This report tracks a search among 11 crystals of two elements for an effective electron mass of 0.466 mₑ within 0.030 mₑ, using r2SCAN in GPAW, one candidate per run. Relaxation of the structures was done earlier, with r2SCAN+D3(BJ). For each candidate, the band gap from earlier calculations is listed below.

```
candidate         band gap (eV)
SbF5 (P6_3/mmc)            5.10
InTe (C2/m)                1.08
AlTe (C2/m)                1.79
HfS2 (CdI2 type)           1.35
AsI3 (R-3)                 2.37
PtO2 (CdI2 type)           1.61
GaTe (C2/m)                1.31
PF5 (P6_3/mmc)             8.59
BiF5 (P6_3/mmc)            2.96
SeO2 (Aea2)                1.58
GaSe (R3m)                 1.47
```

In earlier results for crystals of two elements, the effective electron mass is mostly larger where the band gap is larger. This is used to pick candidates. Starting with InTe, we obtain an effective electron mass of 0.162 mₑ. The value falls short, so we choose a larger band gap. BiF5, with 2.96 eV, gives 0.699 mₑ. A linear estimate from the last two results places the target near a band gap of 2.14 eV. The closest remaining candidate is AsI3, at 2.37 eV, which gives 0.695 mₑ. The result is above the target, so the next candidate has a smaller band gap. GaTe, at 1.31 eV, gives 0.237 mₑ. Linear estimate from the last two results: band gap about 1.84 eV. Nearest remaining: AlTe, with 1.79 eV, giving 0.448 mₑ. With the target, 0.466 mₑ, met, this is the crystal sought. The search ends after five runs.